Which of the 14 crystals of space group P-4m2 reaches a band gap of 1.80 eV, within 0.07 eV, follows from calculations with LDA in Elk, run for one candidate at a time. The geometries rest on a prior relaxation with r2SCAN, a different method from the one used for the values.

The table below gives the known mean atomic mass for all candidates.

```
candidate	mean atomic mass (u)
ZnCdSe2	84
SiPb2C	114
Si3Ge	39
LaNbO4	49
ScNbO4	34
Al2AsP	40
In2SbAs	107
B2AsN	28
GaBSb2	81
Ga2SbAs	84
Cd2TeSe	108
GaAlP2	40
In2BiAs	128
NbAlO4	31
```

Earlier results for crystals of space group P-4m2 show that those with a higher mean atomic mass mostly have a smaller band gap. This guides the choice of candidates. The first candidate is SiPb2C. Its band gap is 0.00 eV. The result falls short of the target. The search moves to a lower mean atomic mass and takes NbAlO4 (31 u), which gives 2.19 eV. A straight line through the last two results puts the target at a mean atomic mass of about 46 u. Among the remaining candidates, LaNbO4 comes nearest (49 u) and gives 1.31 eV. By a linear estimate, the target corresponds to a mean atomic mass of about 39 u. Of the candidates left, Si3Ge with 39 u comes closest and returns 0.26 eV. With Si3Ge, the result drifts away from the target, so the rule based on the mean atomic mass does not hold here. Since the value lies below the target, the search picks ScNbO4, whose mean atomic mass of 34 u is lower. It gives 1.82 eV. The crystal therefore fits the target, which ends the search.